**Worked solution: matching the density of CdTe (wurtzite) by choice of biaxial strain in the (11-20) plane**

The task is to find the biaxial strain in the (11-20) plane that brings the density of CdTe (wurtzite) to 5.819 g/cm³ within 0.010 g/cm³. I use bond-order in LAMMPS for each run. For the calculations, I am limited to -2, -1, 0, +1 and +2 %.

A first run at 0 % yields 5.846 g/cm³.
+1 % is the next setting I try, because the value is too high and stretching a crystal usually lowers its density. It yields 5.779 g/cm³.
Since 0 % and +1 % are adjacent settings whose results straddle the target of 5.819 g/cm³, and both fall outside the tolerance, no setting succeeds. I report 0 % as the closest, with 5.846 g/cm³, and an interpolated estimate of about +0.4 %.